Using PBEsol in VASP, I search for the biaxial strain in the (001) plane at which the density of SiO2 (C2/c) equals 3.06 g/cm³, within 0.01 g/cm³. I can only run the calculation at the following settings: -4.5, -3, -1.5 and 0 %.

A run at 0 % comes first, and it yields 2.86 g/cm³. My result is too low at this point. Since stretching a crystal usually lowers its density, the next setting should be -1.5 %. It gives 2.93 g/cm³.

A linear estimate based on the last two runs gives about -4.3 %. Since -4.5 % is the nearest setting available, I run it and find 3.06 g/cm³. That is close enough to the target of 3.06 g/cm³, and I stop after three runs.